## Exercise: finding a target Drude plasma energy among crystals with the fcc structure

In this exercise, the Drude plasma energy of 14 crystals with the fcc structure is calculated one candidate at a time, using r2SCAN in the unnamed plane-wave code, until one comes within 0.200 eV of 5.436 eV. The table below lists the volume per atom of every candidate, taken from earlier calculations.

```
candidate  volume per atom (Å³)
Na                        37.72
Hf                        22.40
Ca                        43.13
La                        36.71
Ag                        17.29
Al                        15.93
Re                        14.76
Pt                        15.29
Pd                        14.91
Li                        21.02
Ti                        17.36
Cu                        11.43
Rh                        13.71
Tc                        14.29
```

In earlier results for crystals with the fcc structure, crystals with a larger volume per atom have usually had a lower Drude plasma energy. The search makes use of this trend.

First, Tc is calculated, giving a Drude plasma energy of 10.569 eV. The value lies above the target, and the next choice is therefore La, with a larger volume per atom of 36.71 Å³. Its result is 5.494 eV. The search ends with La, whose value of 5.494 eV is within the tolerance.